At which biaxial strain in the (0001) plane does the net spin moment per atom of Fe2Ni (CdI2 type) reach 1.903 μB, within 0.005 μB? We answer this with calculations using PBE in VASP. Settings in between cannot be run. The allowed settings are -2, -1, 0, +1 and +2 %.

At -1 %, the first run gives 1.888 μB.

The result is below the target. We do not yet know the direction. A second run at 0 % gives 1.913 μB. The target, 1.903 μB, falls between the results for -1 % and 0 %. No setting lies between these two. Neither result is close enough. The best available is 0 %, which gives 1.913 μB. Linear interpolation puts the target at about -0.4 %.